This section seeks the strain along [1-100] under uniaxial stress that brings the volume per atom of WN2 (P-6m2) to 9.547 Å³ within 0.008 Å³, using a series of PBEsol calculations in Quantum ESPRESSO. The set of settings at which calculations were possible is limited to -1, 0, +1 and +2 %.

The starting point is -1 %, for which the calculation returns 9.383 Å³. The search has so far produced a value that is too low. As stretching a crystal usually gives it more volume, the next run is made at 0 %, which returns 9.437 Å³. Drawing a straight line through the two most recent results suggests about +2.0 %. The run is therefore made at +2 %, the nearest available setting, and yields 9.549 Å³. The result is therefore within the tolerance, and the search concludes.

The runs described above are collected in the following table, in the order in which they were carried out.

```
strain (%)  volume per atom (Å³)
-1                         9.383
0                          9.437
2                          9.549
```